## The Debye temperature across crystals that contain manganese and how to hit a target

The aim here is to find, among 10 crystals that contain manganese, one with a Debye temperature of 335.0 K to within 10.0 K. Each candidate is calculated in turn using PET-OMat-S in UPET 0.3.1. The candidates and their known mean atomic mass are as follows.

```json
[
  {"candidate": "LaMnPb2", "structure": "I4/mmm", "mean atomic mass (u)": 152.1},
  {"candidate": "TiMn6Al3As3", "structure": "P-6m2", "mean atomic mass (u)": 52.6},
  {"candidate": "Mn2HgPb", "structure": "P4/mmm", "mean atomic mass (u)": 129.4},
  {"candidate": "MnCuTeSe", "structure": "R3m", "mean atomic mass (u)": 81.3},
  {"candidate": "MnFe2Co", "structure": "P-6m2", "mean atomic mass (u)": 56.4},
  {"candidate": "Na6MnCl8", "structure": "Fm-3m", "mean atomic mass (u)": 31.8},
  {"candidate": "Mn2NiAgSb2", "structure": "R3m", "mean atomic mass (u)": 86.7},
  {"candidate": "Mn2Ni5Pt", "structure": "P4/mmm", "mean atomic mass (u)": 74.8},
  {"candidate": "ZrTi2MnO6", "structure": "R3", "mean atomic mass (u)": 33.8},
  {"candidate": "MnCrCd2Pt2", "structure": "Cm", "mean atomic mass (u)": 120.3}
]
```

For crystals that contain manganese, a higher mean atomic mass has mostly gone along with a lower Debye temperature in earlier results. That trend guides which candidate to try.

1. The search opens with Mn2NiAgSb2, and its Debye temperature is 231.3 K.
2. That is too low, so we turn to a crystal with a lower mean atomic mass: MnFe2Co, whose mean atomic mass is 56.4 u. It gives 566.5 K.
3. A straight line through the last two results puts the target at a mean atomic mass of about 77.3 u. Of the remaining candidates, Mn2Ni5Pt (74.8 u) comes closest, and it gives 429.8 K.
4. A linear estimate from the last two results points to a mean atomic mass near 87.6 u. The nearest remaining candidate is MnCuTeSe, at 81.3 u, which yields 236.4 K.

Where does this leave the search? Judging by the results and the rule used to choose candidates, the wanted mean atomic mass lies between 74.8 u and 81.3 u. None of the remaining candidates sits in that window, so the search ends after four runs. The best we found was 429.8 K for Mn2Ni5Pt.